This search concerns ZrHf4C2N3 (Imm2). We want the biaxial strain in the (001) plane at which its mean nearest-neighbour distance is 2.254 Å, within 0.001 Å. All runs use PBE in VASP. Only the settings -1, -0.5, 0, +0.5 and +1 % can be used for the runs.

The first run is at 0 %. It gives 2.265 Å. So far the result is too high. We use a known fact here: stretching a crystal usually moves its atoms apart. This points to -0.5 %, which gives 2.259 Å. From the last two runs, a straight line points to about -0.92 %. We use -1 %, the nearest available setting. The result is 2.254 Å. With 2.254 Å at -1 %, the target is met. In total we made three runs.